Among 9 films with (010) faces that contain tungsten, I searched for the one whose surface energy is 2.498 J/m², with a tolerance of 0.060 J/m². I calculated the surface energy for each candidate in turn using PET-OMAD-S in UPET 0.3.1.

I started from earlier calculations of the mean nearest-neighbour distance, which I collected for all candidates in this table:

```json
[
  {"candidate": "TaAgW3(010)", "crystal structure": "Cm", "film": "4.6 Å", "mean nearest-neighbour distance (Å)": 2.62},
  {"candidate": "W2MoSi4Ge2(010)", "crystal structure": "Imm2", "film": "9.8 Å", "mean nearest-neighbour distance (Å)": 2.58},
  {"candidate": "TiWSi2(010)", "crystal structure": "P-6m2", "film": "8.9 Å", "mean nearest-neighbour distance (Å)": 2.50},
  {"candidate": "WP2(010)", "crystal structure": "Cmc2_1", "film": "22.4 Å", "mean nearest-neighbour distance (Å)": 2.27},
  {"candidate": "NbWMo(010)", "crystal structure": "Fmm2", "film": "6.7 Å", "mean nearest-neighbour distance (Å)": 2.69},
  {"candidate": "WMoSi4(010)", "crystal structure": "Cmmm", "film": "7.8 Å", "mean nearest-neighbour distance (Å)": 2.54},
  {"candidate": "TiWAsP(010)", "crystal structure": "Imm2", "film": "8.3 Å", "mean nearest-neighbour distance (Å)": 2.44},
  {"candidate": "WMoO4(010)", "crystal structure": "Cmmm", "film": "14.0 Å", "mean nearest-neighbour distance (Å)": 1.95},
  {"candidate": "Ta3WMo2(010)", "crystal structure": "Amm2", "film": "9.6 Å", "mean nearest-neighbour distance (Å)": 2.62}
]
```

Earlier results for films with (010) faces that contain tungsten show that those with a larger mean nearest-neighbour distance mostly have a higher surface energy. I used this to guide my choice.

For TiWAsP(010), the first candidate, I got a surface energy of 2.310 J/m². This was too low, so I chose a crystal with a larger mean nearest-neighbour distance next: TiWSi2(010), whose mean nearest-neighbour distance is 2.50 Å. It gave 2.232 J/m². With TiWSi2(010), the search moved away from the target instead of closer, so the mean nearest-neighbour distance is not all that counts. I still went on with the search. Since the result was below the target, I moved to a larger mean nearest-neighbour distance and tried W2MoSi4Ge2(010) (2.58 Å), which gave 2.388 J/m². Because the result was too low, I looked for a larger mean nearest-neighbour distance and chose TaAgW3(010) at 2.62 Å. I got 2.469 J/m². I reached the target with TaAgW3(010) at 2.469 J/m², after four runs.